Here the goal is a density of 7.27 g/cm³ for WMo3Se8 (Pmm2), within 0.02 g/cm³, and the setting to vary is biaxial strain in the (010) plane. All runs use rev-vdW-DF2 in VASP 6.6.1. Settings other than -1.5, -0.75, 0, +0.75 and +1.5 % could not be run, so only those values are covered.

First try: 0 %, which gives 7.44 g/cm³. Here the physics helps: stretching a crystal usually lowers its density. With the current value too high, the search moves to +1.5 %, giving 7.27 g/cm³. That is within tolerance of the target, so the search stops here.